The share of Ga replaced by Al at which Ga2AsP (P2_1/m) reaches a chosen lattice parameter c

For Ga2AsP (P2_1/m), the aim was to find the share of Ga replaced by Al at which the lattice parameter c reaches 6.990 Å, to within 0.008 Å. The calculations were made with PBEsol in the unnamed code. Runs are possible only at the following settings: 0, 25, 62.5, 75 and 100 %.

At 0 %, the first calculation gave 6.875 Å. 62.5 % was tried next, because the first run, made at the end of the range of settings, gave a value that was too low and left candidates on one side only. It gave 6.967 Å.

The last two runs, joined by a straight line, suggest about 78 %. At 75 %, the nearest setting available, the result was 6.991 Å. As this is within the tolerance, no further runs were needed. The search took three runs in total.